The aim is to find the share of Se replaced by Te at which Bi2Sb2Se3S3 (Cm) has a lattice parameter c of 19.07 Å, to within 0.04 Å. Calculations use PBE+D3 in CP2K. The choice of setting is limited to 0, 33.3, 50, 83.3 and 100 %.

The search begins at 100 %, which gives 19.46 Å. The search started at an end of the range. That result is too high. The remaining settings all lie on one side. We run 50 % next and obtain 19.35 Å. We go further in the same direction, to 0 %. The result is 18.96 Å. Between 0 % and 50 % the result crosses the target. At 33.3 % it is 19.16 Å. Between 0 % and 33.3 % there is no further setting to try. Their results enclose 19.07 Å, yet neither is within the tolerance. The closer one is 33.3 %, at 19.16 Å. A linear estimate places the target near 18 %.